### Searching films that contain oxygen for a target electron affinity

We have 11 films that contain oxygen and want one whose electron affinity is 4.02 eV, give or take 0.10 eV. We calculate the electron affinity for one candidate after another with optB88-vdW in SIESTA 5.4.2. We don't relax the structures in these runs. That step uses PBE, a different method, and happens first. Here is the band gap for each candidate, taken from earlier calculations.

```json
[
  {"candidate": "MgZnO2(010)", "crystal structure": "Cm", "film": "6.6 Å", "band gap (eV)": 2.26},
  {"candidate": "BaWO4(001)", "crystal structure": "I4_1/a", "film": "6.5 Å", "band gap (eV)": 4.54},
  {"candidate": "YNbO4(110)", "crystal structure": "C2/c", "film": "4.8 Å", "band gap (eV)": 3.74},
  {"candidate": "TiO2(010)", "crystal structure": "Pbca", "film": "13.9 Å", "band gap (eV)": 2.23},
  {"candidate": "Li2Nb2SO5(10-11)", "crystal structure": "–", "film": "9 Å, S at the surface", "band gap (eV)": 2.36},
  {"candidate": "HfGeO4(100)", "crystal structure": "Cmmm", "film": "9.8 Å", "band gap (eV)": 0.38},
  {"candidate": "LiLa2RuO6(010)", "crystal structure": "P2_1/c", "film": "11.6 Å", "band gap (eV)": 0.34},
  {"candidate": "Ta2O5(010)", "crystal structure": "Cmmm", "film": "13.1 Å", "band gap (eV)": 0.85},
  {"candidate": "LiNbO3(10-11)", "crystal structure": "–", "film": "9 Å, O at the surface", "band gap (eV)": 3.56},
  {"candidate": "SiO2(0001)", "crystal structure": "P3_121", "film": "9.2 Å", "band gap (eV)": 3.66},
  {"candidate": "ZnSnO3(001)", "crystal structure": "C2/m", "film": "6.0 Å", "band gap (eV)": 1.82}
]
```

Here the band gap helps us. For films that contain oxygen, earlier results show that a larger band gap mostly means a smaller electron affinity, so we pick candidates accordingly.

We try SiO2(0001) first and find 4.96 eV.

That lands too high. We choose BaWO4(001), which has a larger band gap of 4.54 eV, and get 2.17 eV.

We take a linear estimate through the last two results: a band gap of about 3.96 eV. The best match left is YNbO4(110), at 3.74 eV, which gives 2.57 eV.

The target is 4.02 eV, and the results plus the guiding rule place the wanted band gap somewhere between 3.66 eV and 3.74 eV. When we check the candidates we have not run yet, none of them has a band gap in that band. The search therefore ends here, with SiO2(0001) closest at 4.96 eV.